## Screening crystals of three elements for a target effective electron mass

Sought here is a crystal among 12 crystals of three elements with an effective electron mass of 0.24 mₑ, within 0.01 mₑ. Values come from LAK in VASP, one candidate at a time. Relaxation of the structures had been done with PBE ahead of these runs. From earlier calculations, each candidate has a known minimum direct gap:

```
candidate         minimum direct gap (eV)
SnSiO4 (C222_1)                     3.525
HfGeO4 (Pnc2)                       3.902
AlIn5P6 (P-4m2)                     1.733
KInBr2 (P-3m1)                      3.158
ZrSiC2 (P6_3mc)                     1.153
Si3Ge3N8 (R-3m)                     2.619
ZrGeO4 (P2_1/c)                     3.160
SnSiO4 (R-3m)                       3.348
YGaN2 (I4_1/amd)                    2.311
HgPb3Se4 (R-3m)                     1.045
TiSiO4 (C2)                         4.158
MgZn2O3 (Cm)                        2.078
```

The choice is guided by earlier results for crystals of three elements: where the minimum direct gap is larger, the effective electron mass is mostly larger too.

First up: ZrSiC2, with an effective electron mass of 0.27 mₑ. Since the result exceeds the target, HgPb3Se4 follows, with a smaller minimum direct gap of 1.045 eV, and yields 0.24 mₑ. This crystal is the one sought, matching 0.24 mₑ. The search ends after two runs.